**Controlling the volume per atom of AgCl (rock salt) through the share of Ag replaced by Li**

We searched for the share of Ag replaced by Li that brought the volume per atom of AgCl (rock salt) to 20.76 Å³, within 0.20 Å³, using r2SCAN+D3(BJ) calculations performed with VASP 6.6.1. The grid of settings comprised 0, 25, 50, 75 and 100 % only.

Starting at 25 %, we obtained 20.22 Å³. A second run was needed to determine the direction, because the value was too low. At 50 % it gave 19.42 Å³.

The straight line through the previous two runs crossed the target at about 8 %. At 0 %, the setting nearest to this, the value was 20.80 Å³. This lay close enough to the target of 20.76 Å³, and the search stopped after three runs.

Each calculation reported in this section appears in the table below, in the order in which it was run.

| share replaced (%) | volume per atom (Å³) |
|---|---|
| 25 | 20.22 |
| 50 | 19.42 |
| 0 | 20.80 |